To find the biaxial strain in the (0001) plane at which GaP (wurtzite) has a density of 4.025 g/cm³, within 0.010 g/cm³, a series of PBE+D3 calculations was run in GPAW 26.7.0. Only the settings -1.5, -0.75, 0, +0.75 and +1.5 % were available for the runs.

The first run, at 0 %, gives 3.994 g/cm³. At this point the result is too low. It is known that stretching a crystal usually lowers its density. This points the search toward -1.5 %, where the value is 4.092 g/cm³. According to a straight line through the previous two runs, the target lies at about -0.47 %. At -0.75 %, the setting closest to this, the calculation gives 4.043 g/cm³. Both neighbouring settings, -0.75 % and 0 %, miss the tolerance, although the target of 4.025 g/cm³ lies between their results. The search therefore reports -0.75 % as the closest, with 4.043 g/cm³. Interpolating linearly between the two results gives an estimate of about -0.47 %.

The runs discussed above are summarized below, listed in the sequence in which they were made.

| strain (%) | density (g/cm³) |
|---|---|
| 0 | 3.994 |
| -1.5 | 4.092 |
| -0.75 | 4.043 |